## Screening films that contain titanium for a chosen band gap

One at a time, 16 films that contain titanium are calculated with r2SCAN+rVV10 in the unnamed code until one has a band gap of 2.349 eV, within 0.100 eV.

For each candidate, the mean nearest-neighbour distance is known from earlier calculations:

| candidate | crystal structure | film | mean nearest-neighbour distance (Å) |
|---|---|---|---|
| MgTiO3(0001) | R-3 | 9.2 Å | 1.885 |
| KLaTi2O6(100) | I-42m | 10.9 Å | 1.993 |
| HfTiSi2Ge2(110) | F222 | 6.4 Å | 2.501 |
| ZrTi3O8(100) | Cmmm | 9.9 Å | 1.894 |
| TiGeO4(100) | Cmmm | 9.6 Å | 1.851 |
| ZrHfTiN3(010) | Imm2 | 9.0 Å | 2.135 |
| Hf2TiC3(001) | I4/mmm | 13.5 Å | 2.189 |
| Cs2TiBr3Cl3(11-20) | R3m | 3.7 Å | 2.651 |
| Ti3Pb2O8(110) | C2/m | 16.0 Å | 1.957 |
| TiCu3Sn2(10-10) | – | 11 Å, Ti at the surface | 2.506 |
| ZrTiO4(100) | Pmma | 7.8 Å | 1.923 |
| Ti2BC(100) | P2_1/m | 8.7 Å | 2.010 |
| TiO2(110) | rutile | 13.0 Å | 1.864 |
| Ti2In5(100) | P4/mbm | 14.9 Å | 2.912 |
| TiNiGe(110) | half-Heusler | 11.9 Å | 2.380 |
| HfTiO4(100) | C2/m | 10.3 Å | 1.936 |

The choice is guided by earlier results for films that contain titanium: where the mean nearest-neighbour distance is larger, values of band gap are mostly lower.

1. For HfTiSi2Ge2(110), the first candidate, the band gap is 0.000 eV.
2. That is too low, so a crystal with a smaller mean nearest-neighbour distance comes next: HfTiO4(100), with 1.936 Å. It gives 2.721 eV.
3. Linear estimate from the last two results: a mean nearest-neighbour distance of about 2.013 Å. Next is Ti2BC(100), nearest at 2.010 Å, giving 0.000 eV.
4. A straight line through the last two results puts the target at a mean nearest-neighbour distance of about 1.946 Å. Of the crystals left, Ti3Pb2O8(110) comes nearest (1.957 Å), and it gives 2.289 eV.

This crystal is the one looked for, found after four runs.